For NbC (rock salt), the pressure is sought at which the product of resistivity and mean free path equals 6.957 ×10⁻¹⁶ Ω m², with a tolerance of 0.007 ×10⁻¹⁶ Ω m². The values are obtained from calculations with PBEsol in the unnamed code. Only the settings 0, 2.5, 5, 7.5 and 10 GPa are accessible to calculation.

At 0 GPa, the first run produces a value of 7.063 ×10⁻¹⁶ Ω m². At the limit of the range the value obtained was higher than required. The search therefore moves inward to 5 GPa, for which the calculation gives 6.994 ×10⁻¹⁶ Ω m².

A straight line through the last two runs reaches the target at about 7.7 GPa. The nearest available setting is 7.5 GPa, which gives 6.961 ×10⁻¹⁶ Ω m². This value lies within the tolerance, and the search concludes.